Films with (100) faces: selection by electron affinity

The 10 films with (100) faces considered here are calculated one at a time with HSE06@PBE in GPAW 26.7.0, until one gives an electron affinity of 4.757 eV within 0.100 eV. The crystal structures had previously been relaxed with PBEsol.

For each candidate, the band gap has already been calculated. The values are as follows.

\begin{tabular}{lrrr}
\hline
candidate & crystal structure & film & band gap (eV) \\
\hline
Si3GeC2(100) & C2 & 14.9 Å & 0.7 \\
SiGe(100) & Imm2 & 7.9 Å, H-capped & 1.9 \\
HfO2(100) & – & 9 Å, Hf at the surface & 4.9 \\
Sr4As2O(100) & I4/mmm & 9.6 Å & 1.0 \\
Hf3Se2O4(100) & – & 8 Å, Se at the surface & 1.7 \\
LiZnPS4(100) & I-4 & 5.7 Å & 3.9 \\
Ga3SbAs2(100) & C2 & 12.4 Å & 1.3 \\
Na2LiH3S3(100) & – & 11 Å, Li at the surface & 4.2 \\
YAgTe2(100) & P-42\_1m & 6.9 Å & 2.1 \\
LaNbSi2O8(100) & I-4m2 & 10.3 Å & 4.4 \\
\hline
\end{tabular}

The choice is guided by earlier results for films with (100) faces, in which a larger band gap is mostly accompanied by a smaller electron affinity.

The search begins with YAgTe2(100), which gives 3.717 eV. With the result below the target, Sr4As2O(100) follows, having a band gap of 1.0 eV, which is smaller. Its result is 1.954 eV. The result for Sr4As2O(100) moved away from the target, against the rule of thumb, so the band gap evidently does not decide the matter alone. With the result below the target, Si3GeC2(100) follows, having a band gap of 0.7 eV, which is smaller. Its result is 4.732 eV. That result is within the tolerance, and this crystal is therefore the one sought.